The task was to find, among 10 crystals with the antifluorite structure, one whose formation energy was 0.16 eV/atom within 0.04 eV/atom. Candidates were calculated one at a time with LDA in CP2K 2026.2.

Values of volume per atom for all candidates were already available from earlier calculations:

<table>
<tr><th>candidate</th><th>volume per atom (Å³)</th></tr>
<tr><td>Hg2Sn</td><td>26.36</td></tr>
<tr><td>Mg2Ge</td><td>21.29</td></tr>
<tr><td>Ca2Ge</td><td>29.56</td></tr>
<tr><td>Mg2Zn</td><td>21.43</td></tr>
<tr><td>Na2Te</td><td>30.44</td></tr>
<tr><td>Mg2Sn</td><td>25.10</td></tr>
<tr><td>Mg2Cd</td><td>24.32</td></tr>
<tr><td>Al2Mo</td><td>17.60</td></tr>
<tr><td>Mg2C</td><td>13.08</td></tr>
<tr><td>Mg2Ni</td><td>18.36</td></tr>
</table>

Earlier results for crystals with the antifluorite structure showed that those with a larger volume per atom mostly had a lower formation energy, and this guided the choice.

First, Mg2Cd was calculated and gave 0.00 eV/atom. Since the result was too low, we chose Mg2Zn, with a smaller volume per atom of 21.43 Å³. It gave 0.05 eV/atom. The linear estimate pointed to a volume per atom of about 15.07 Å³. Among the remaining candidates, Mg2C was nearest with 13.08 Å³, and it gave 0.61 eV/atom. Following a straight line through the last two points to a volume per atom of about 19.79 Å³, we chose Mg2Ni (18.36 Å³). The result was 0.19 eV/atom. This was the crystal being looked for, and the search ended there.